**Finding the pressure at which KYS2 (R-3m) reaches a target band gap**

The question is at what pressure the band gap of KYS2 (R-3m) equals 2.08 eV, give or take 0.01 eV. Each run is a PBEsol calculation in Quantum ESPRESSO 7.5. Calculations can be done at 0, 2, 4 and 6 GPa and at no other setting.

We start at 0 GPa and get 2.17 eV.

We started at the end of the range, and the result came out too high. That leaves settings on one side only. Next is 4 GPa, which gives 1.99 eV.

The last two runs, joined by a straight line, point to about 2.0 GPa. So the next run is at 2 GPa, the nearest setting available, and it gives 2.08 eV.

This meets the target, and we stop.

For reference, the full set of runs in the order they were done:

| pressure (GPa) | band gap (eV) |
|---|---|
| 0 | 2.17 |
| 4 | 1.99 |
| 2 | 2.08 |